Which strain along [010] under uniaxial stress brings Fe2NiPt (P2/m) to the wanted density

To find the strain along [010] under uniaxial stress at which the density of Fe2NiPt (P2/m) comes to 11.95 g/cm³ (within 0.01 g/cm³), I did a series of PBE calculations with VASP. Only -1.5, 0, +1.5 and +3 % are available as settings for these runs.

At 0 %, the first result was 11.89 g/cm³.

With the current value too low, and given that stretching a crystal usually lowers its density, the sensible next step was -1.5 %. It produced 11.95 g/cm³.

With 11.95 g/cm³ at -1.5 %, the target of 11.95 g/cm³ is reached, in two runs altogether.